Using PET-MAD-S 1.6 in UPET 0.3.1, I searched for the share of Ga replaced by B at which AlGa3In2As6 (Cm) has a mean nearest-neighbour distance of 2.481 Å, within 0.010 Å. As for the grid, it covers 0, 33.3, 66.7 and 100 % and nothing in between, since no other settings could be run.

The first run, at 66.7 %, gives 2.247 Å.

The result falls short, but one point can't tell which way to move. At 0 %, the second run gives 2.481 Å. That is within tolerance of the target, so the search stops here.